Which of 13 crystals of space group P1 has a formation energy of -0.453 eV/atom within 0.100 eV/atom? Candidates are calculated one at a time with PBE in CP2K.

Candidate mean nearest-neighbour distances from earlier calculations are tabulated below.

```
candidate	mean nearest-neighbour distance (Å)
GeSnSb4S8	2.473
CaAlGa3O7	1.861
Bi6Sb2AsPCl2O8	2.386
Si2AsP3O14	1.592
Zr2HfTiO8	1.998
AlGa2In3Sb6	2.741
GeSnSb4Te8	2.880
Ge2SnS5O	2.130
GeSnSb4Se8	2.655
Y2TaNbO8	2.030
Ba3GeSnB6O16	1.624
SiGe2SnO8	1.732
SnPbTeSe	2.968
```

Guide for crystals of space group P1: a larger mean nearest-neighbour distance mostly means a higher formation energy, according to earlier results.

The first candidate is Si2AsP3O14, with a formation energy of -1.903 eV/atom.

The result is below the target, so the next candidate has a larger mean nearest-neighbour distance: Ge2SnS5O, at 2.130 Å. It gives -0.401 eV/atom.

This crystal meets the target of -0.453 eV/atom within tolerance. The search ends after two runs.